Target: an electronic permittivity of 5.72 (tolerance 0.03) for BaTiO3 (R3m), adjusted through the biaxial strain in the (0001) plane. Method: LDA, Quantum ESPRESSO. Structural relaxation was carried out beforehand with PBE. Within this data set, the setting takes the values -3, -1.5, 0, +1.5 and +3 % only.

The initial calculation at 0 % yields 5.58.
As the value is below the target and its dependence on the setting is not yet known, a further run was made at +1.5 %, yielding 5.42.
From a straight line through the previous two runs, the target is expected at about -1.3 %. The next run was therefore made at -1.5 % and gives 5.74.
This meets the target within the tolerance, so the search terminates.